For Ga6Sb3As2P (Pm), the mean nearest-neighbour distance depends on strain along [001] under uniaxial stress. Which value gives 2.486 Å, within 0.001 Å? PET-MAD-S 1.6 calculations in UPET decide. Only a limited set of settings is available. It consists of -1.5, -0.75, 0, +0.75 and +1.5 %.

Run one is at 0 %. It yields 2.482 Å.

Our value is too low. Because stretching a crystal usually moves its atoms apart, the search moves toward +1.5 %. That run gives 2.490 Å.

A straight line through the last two runs reaches the target near +0.75 %. The closest available setting is +0.75 %. It gives 2.486 Å.

It meets the tolerance. In total the search took three runs.